This search looks among 12 crystals that contain oxygen for a minimum direct gap of 6.1 eV, within 0.2 eV, calculating one candidate at a time with r2SCAN+D4 in VASP. All calculations start from structures relaxed with PBEsol. For every candidate, the mean atomic mass is known in advance:

```
candidate	structure	mean atomic mass (u)
Al2O3	C2/m	20
NaCu3O2	R-3m	41
MgZn3O4	Amm2	36
LiCu3O2	R-3m	38
BNO4	I-4	15
In2Si2O7	C2/m	36
RbNaCO3	P3m1	28
BAsO4	I-4	25
LiClO4	P4_2/nmc	18
In3SbO6	R3	56
MgZnCd2O4	Amm2	47
LiSbSeO	R3m	56
```

Earlier results for crystals that contain oxygen show that those with a higher mean atomic mass mostly have a smaller minimum direct gap, and this guides the choice.

The first candidate is MgZnCd2O4, with a minimum direct gap of 0.8 eV. BNO4 follows, as its mean atomic mass of 15 u is lower and the last result was too low. The result is 7.3 eV. Using a straight line through the last two results, the target mean atomic mass is about 21 u. Among the remaining candidates Al2O3 is closest, at 20 u, and yields 5.8 eV. From a linear estimate through the last two results, the target lies near a mean atomic mass of 19 u. The closest remaining candidate is LiClO4, at 18 u, giving 6.2 eV. This matches the target of 6.1 eV within the tolerance, and after four runs the crystal sought has been found.